A search over sheets that contain titanium for a given minimum direct gap

The task is to pick out, from 8 sheets that contain titanium, a crystal whose minimum direct gap is 2.31 eV within 0.06 eV. Each candidate is calculated in turn with r2SCAN+rVV10, using the unnamed plane-wave code.

Here is the mean nearest-neighbour distance of each candidate, as known from earlier calculations:

```
candidate	form	mean nearest-neighbour distance (Å)
TiGeO3	single layer	1.9128
ZrTiSnS6	single layer	2.4718
TiSnS4	2 layers	2.4685
TiAsCl	3 layers	2.5050
Ti2BrN2Cl	2 layers	2.1718
ZrTiSnSe6	single layer	2.6037
Ti4BrN4Cl3	single layer	2.1569
MgTiO3	single layer	1.9082
```

What helps here is that, for sheets that contain titanium, earlier results show a larger mean nearest-neighbour distance mostly going with a smaller minimum direct gap. I picked candidates on that basis.

I started with TiAsCl, which gave 0.73 eV.

Since the result is below the target, I moved to a smaller mean nearest-neighbour distance and took Ti4BrN4Cl3 (2.1569 Å), which gave 0.89 eV.

That is too low, so the next candidate has a smaller mean nearest-neighbour distance: MgTiO3, with 1.9082 Å. It gave 3.95 eV.

That is too high, so the next candidate has a larger mean nearest-neighbour distance: TiGeO3, with 1.9128 Å. It gave 2.31 eV.

Since that is close enough to 2.31 eV, this crystal is the one the search was meant to find, and the search ends after four runs.